The task: find the pressure at which ZrHf2TiO8 (R3m) has a minimum direct gap of 2.05 eV, to within 0.01 eV. Each run is a PBE calculation in the unnamed code. Only the settings 0, 2, 4, 6 and 8 GPa are available for runs.

We start at 0 GPa and get 2.00 eV. The first result, taken at an end of the range, was too low. That leaves settings on one side only, so we go on with 4 GPa, which yields 2.05 eV. This meets the target within the tolerance, and the search ends.